Here the task is to find which thickness of a film with (0001) faces gives ZnSnO3 (R-3) a minimum direct gap of 2.42 eV, within 0.03 eV, and r2SCAN calculations in VASP do the work. Keep in mind, though, that runs are possible at 4.7, 9.4, 14 and 18.7 Å and nowhere in between.

Our opening run at 14 Å yields 2.50 eV.
Too high, but one run alone doesn't show the direction, so we try 9.4 Å next and get 2.73 eV.
That step went the wrong way, so the next run is at 18.7 Å on the other side, giving 2.41 eV.
That result is within the tolerance, and the search ends.